Which biaxial strain in the (111) plane gives Ca2HgSb (Heusler) the wanted density

The target is a density of 5.925 g/cm³ for Ca2HgSb (Heusler), with a tolerance of 0.010 g/cm³. The setting varied is biaxial strain in the (111) plane. Each run is a PET-OMat-S calculation in UPET 0.3.1. No setting other than 0, +1, +2 and +3 % is open for a run.

The first run, at +3 %, gives 5.692 g/cm³. A value that is too low calls for a change of setting. It is known that stretching a crystal usually lowers its density. This points to +2 %. With +2 %, the value is 5.772 g/cm³. By a straight line through the last two results, the target lies at about +0.1 %. 0 % is the nearest setting that can be used. It gives 5.920 g/cm³. The result meets the target within the tolerance. No further runs are needed.